On the biaxial strain in the (001) plane needed for a given maximum zone-centre phonon frequency without LO shift in Ge2SiN4 (spinel)

Which biaxial strain in the (001) plane gives Ge2SiN4 (spinel) a maximum zone-centre phonon frequency without LO shift of 869.11 cm⁻¹, within 2.00 cm⁻¹, is determined here by calculations with PBEsol in VASP. Runs could be performed at -2.25, -1.5, -0.75 and 0 % and at no other settings.

The first run, at 0 %, gives 856.44 cm⁻¹. With the first run placed at the extreme end of the range and its result too low, the search could only move in one direction. -1.5 % was therefore tried next, giving 880.33 cm⁻¹. The last two runs, joined by a straight line, point to about -0.80 %. The closest available setting, -0.75 %, gives 867.86 cm⁻¹. That result is within the tolerance, and no further runs were needed.